We look for the shear strain between [100] and [001] that brings the mean nearest-neighbour distance of NbMo3S8 (Pmm2) to 2.4000 Å, to within 0.0007 Å, calculating with PBE+D3(BJ) in GPAW. Calculations were possible only at 0, +1.5, +3 and +4.5 %.

At +4.5 %, the first calculation gives 2.3953 Å. Because the starting setting was already at the edge of the range, a result that is too low leaves the search with only one direction to move in. Trying +1.5 % next gives 2.4042 Å.

The straight line through the last two points meets the target at roughly +2.9 %. At +3 %, the closest available setting, the result is 2.3997 Å. The result is within the tolerance, so the search is complete after three runs in total.